Candidates are taken from 14 crystals of three elements and calculated one by one with MACE 0.3.16 at the MACE-MPA-0 level, until one has a longitudinal speed of sound within 0.200 km/s of 3.250 km/s. For each candidate, the volume per atom from earlier calculations is listed below.

| candidate | volume per atom (Å³) |
|---|---|
| ScIn5N6 (Pmm2) | 15.947 |
| CoRuSi4 (C2/m) | 13.863 |
| Sc3TlN (Pm-3m) | 18.067 |
| In3CoNi2 (Cmmm) | 17.574 |
| LiGa2Ag (P2/m) | 16.458 |
| HfSO (P2_13) | 15.290 |
| Ti4AlN5 (C2/m) | 9.409 |
| MgNiO2 (Fd-3m) | 9.672 |
| NiSbO3 (R3) | 12.171 |
| K6BrCl5 (P2/m) | 33.523 |
| InNiSn2 (P-6m2) | 23.000 |
| TiNb3N4 (Pm-3m) | 10.664 |
| InAg7O4 (C2/m) | 19.020 |
| Ga2In5As7 (R3m) | 28.109 |

Earlier results for crystals of three elements show that those with a larger volume per atom mostly have a lower longitudinal speed of sound. This guides the choice of candidates.

First calculated: ScIn5N6, with a longitudinal speed of sound of 5.292 km/s. This is too high, so a crystal with a larger volume per atom is next: InNiSn2, with 23.000 Å³. It gives 3.267 km/s. This crystal is the one that was looked for.